At which strain along [001] under uniaxial stress does the volume per atom of LaAlO3 (I4/mcm) reach 11.420 Å³, give or take 0.007 Å³? Calculations with RPBE in VASP 6.6.1 can answer that. Results can be obtained for 0, +1, +2 and +3 % and nothing in between.

A first calculation at 0 % yields 11.379 Å³.

The value so far is too low. Since stretching a crystal usually gives it more volume, the next setting to try is +1 %, which gives 11.423 Å³. With this result inside the tolerance, the search is complete after two runs.